Setting the density of CaSnO3 (R3m) through the pressure

Using LDA in Quantum ESPRESSO, I looked for the pressure that brings the density of CaSnO3 (R3m) to 5.582 g/cm³, to within 0.020 g/cm³. I should say that runs are possible at 0, 4, 8 and 16 GPa and at nothing in between.

The first run was at 4 GPa, with a result of 5.466 g/cm³. Up to now the value is too low. It is known that pressure raises the density. Following that, the search moves on to 16 GPa, where the result is 5.813 g/cm³. A linear estimate from the last two runs gives about 8.0 GPa. The next run was therefore at 8 GPa, the nearest available setting, with a result of 5.591 g/cm³. That meets the target within the tolerance, so there was no need to go further. In all, the search used three runs.